For SiGe (wurtzite), the distance to the site's neighbours is to be brought to 2.37 Å, within 0.01 Å, by varying the share of Si replaced by In. Calculations with LDA in Quantum ESPRESSO supply the values. The accessible settings are limited to 0, 5.56, 12.5 and 25 %.

At 12.5 %, the starting point, the result is 2.54 Å. Since the value is too high and one run cannot indicate the direction, 5.56 % is tried next and gives 2.53 Å. The value moved toward the target without reaching it, so the search continues to 0 %. There the result is 2.38 Å. This meets the tolerance. The search is complete.